At which biaxial strain in the (001) plane does the density of SiGeSn (C2/m) reach 4.775 g/cm³, give or take 0.005 g/cm³? Calculations with PBEsol in GPAW can answer that. The choice is limited to the settings that can actually be calculated, namely -0.5, 0, +0.5 and +1 %.

The first run, at +1 %, gives 4.747 g/cm³.

The value so far is too low. Since stretching a crystal usually lowers its density, the next setting to try is +0.5 %, which gives 4.778 g/cm³.

With this result inside the tolerance, the search is complete after two runs.

An interpolation between the runs suggests that exactly 4.775 g/cm³ would come at about +0.548 %.